Goal: a volume per atom of 31.33 Å³ (tolerance 0.03 Å³) for Ga2In3Sb4As (R3m), by adjusting the biaxial strain in the (0001) plane. Method: PBEsol in VASP. In this setup, runs are possible only at -0.5, 0, +0.5 and +1 %.

I started at 0 % and obtained 30.90 Å³.

At this point the result is too low. I know that stretching a crystal usually gives it more volume, so the next setting to try is +1 %. It gave 31.34 Å³.

The result lies within the tolerance of the target, so no further runs are needed.

Interpolating between the runs, exactly 31.33 Å³ would be reached at about +0.977 %.